One of 15 crystals of four elements is wanted with a density of 6.215 g/cm³, within 0.300 g/cm³. Candidates are calculated one at a time with PET-OMat-S, using UPET 0.3.1. For every candidate, the mean atomic mass is known in advance and given in the following table.

\begin{tabular}{lr}
\hline
candidate & mean atomic mass (u) \\
\hline
HfTiCuBi3 (Pmm2) & 152.81 \\
Ga3In4BN8 (Pm) & 49.46 \\
Mg3CdSn2O8 (Imm2) & 39.34 \\
AlFeNi3Pd3 (P-4m2) & 72.27 \\
RbTl5BrCl5 (Pmmm) & 113.71 \\
Al5Cu2IrRu (Pmm2) & 61.70 \\
TiTa2W2C5 (Imm2) & 83.75 \\
MnFeNi5Pt (Immm) & 74.92 \\
MnCrInCu (P4mm) & 71.33 \\
NiPtIr3Si5 (P4mm) & 97.09 \\
NiIrSiGe (Pmc2\_1) & 87.91 \\
MnFeNi5Pt (P4/mmm) & 74.92 \\
K2TaAgS4 (Fddd) & 61.91 \\
LaHfTaO6 (P312) & 66.04 \\
Cs2ZrZn3F12 (R-3m) & 43.40 \\
\hline
\end{tabular}

The choice is guided by a trend seen in earlier results for crystals of four elements: those with a higher mean atomic mass mostly have a higher density as well.

For TiTa2W2C5, the first crystal tried, the result is 12.946 g/cm³.

That is too high, so the next candidate should have a lower mean atomic mass: Mg3CdSn2O8, with 39.34 u. It gives 5.172 g/cm³.

A straight line through the last two results puts the target at a mean atomic mass of about 45.30 u. Of the crystals left, Cs2ZrZn3F12 comes closest with 43.40 u, and it gives 4.023 g/cm³.

Cs2ZrZn3F12 breaks the rule of thumb by moving away from the target, so more than the mean atomic mass must be at work. The search continues nonetheless. Since the value is below the target, the search moves to a crystal with a higher mean atomic mass, namely LaHfTaO6 (66.04 u), which gives 7.545 g/cm³.

Drawing a straight line through the two latest results suggests a mean atomic mass of roughly 57.49 u. The nearest remaining candidate is Al5Cu2IrRu, at 61.70 u, which yields 6.182 g/cm³.

The result sits close enough to the target to settle the matter, and the search ends with this crystal after five runs.